# Control of the mean nearest-neighbour distance of Sr2ZrNbO6 (P4/mmm) by pressure

PBE calculations with VASP 6.6.1 locate the pressure giving Sr2ZrNbO6 (P4/mmm) a mean nearest-neighbour distance of 2.2024 Å (tolerance 0.0020 Å). The accessible settings are restricted to 0, 2, 4 and 8 GPa.

At 0 GPa, the result is 2.2151 Å.

Because pressure usually brings the atoms closer together, a value that is too high points to 2 GPa. It gives 2.2067 Å.

Continuing beyond the last setting to 8 GPa gives 2.1839 Å.

Linear estimation puts the target at about 3.1 GPa. The nearest setting available is 4 GPa, giving 2.1987 Å.

Between the adjacent settings 2 GPa and 4 GPa, the result crosses the target of 2.2024 Å without either falling within tolerance. 4 GPa is closest, with 2.1987 Å. Linear interpolation gives about 3.1 GPa.

The table below lists every run in chronological order.

```
pressure (GPa)  mean nearest-neighbour distance (Å)
0                                            2.2151
2                                            2.2067
8                                            2.1839
4                                            2.1987
```